At which thickness of a film with (110) faces does the band gap of HgTe (zinc blende) reach 0.260 eV, within 0.020 eV? Calculations with PBE in VASP 6.6.1 answer this question. For this search, the permitted settings are 7.1, 9.4, 11.8 and 14.1 Å and no others.

The search begins at 7.1 Å, which gives 0.693 eV. Because the opening run already used the outermost setting and came out too high, the search could move in one direction only. The next run used 11.8 Å, with the result 0.340 eV.

Since the last step did not go far enough, 14.1 Å is tried next, giving 0.257 eV. With this, the search is complete after three runs.